Adjusting biaxial strain in the (0001) plane to set the strain normal to the plane of ScFeBi2O6 (R3)

This search determines the biaxial strain in the (0001) plane that brings the strain normal to the plane of ScFeBi2O6 (R3) to -0.71 %, within 0.10 %. Calculations use SevenNet-0 and are performed in SevenNet. Runs are available only at the following settings: -2, -1, +1 and +2 %.

Starting at -2 %, the result is 1.07 %. As a crystal that is stretched in a plane usually gets thinner across it, a value that is too high indicates on which side to continue. The next run uses +1 % and yields -0.65 %. This is within the tolerance, and the search ends.